We have 14 crystals that contain phosphorus and want one whose density is 5.3 g/cm³, give or take 0.1 g/cm³. The density is calculated with LDA in GPAW 26.7.0, one candidate at a time. For guidance we have the mean atomic mass of all candidates, as follows:

```
candidate,mean atomic mass (u)
Al3As2P (P3m1),43.6
Zn2PBr (P-6m2),60.4
Ga2AsP (P3m1),61.3
AlIn3P4 (I-42m),61.9
Al3InP4 (P-43m),40.0
GaBP2 (P3m1),35.6
BSbP2 (P-4m2),48.6
GaTlAsP (Pmm2),95.0
Al2InAs2P (P3m1),58.3
CaZn2P2 (P-3m1),46.6
Ga4SbAs2P (P-42m),72.7
Al3Ga3AsP5 (P3m1),43.3
GaInAsP (R3m),72.6
GaIn3As3P (Pmm2),83.7
```

Previous calculations on crystals that contain phosphorus show a pattern: where the mean atomic mass is higher, the density is mostly higher as well. This steers our choice.

The first candidate is GaBP2, and it gives 3.8 g/cm³. Too low. Going to a higher mean atomic mass, we tried AlIn3P4 (61.9 u) and got 4.4 g/cm³. That is too low, so we moved to a crystal with a higher mean atomic mass: GaIn3As3P, at 83.7 u. It gives 5.5 g/cm³. A linear estimate from the last two results points to a mean atomic mass near 79.7 u. The nearest remaining candidate is Ga4SbAs2P (72.7 u), which gives 5.3 g/cm³. With that, we have found the crystal we wanted, and no further candidates need checking.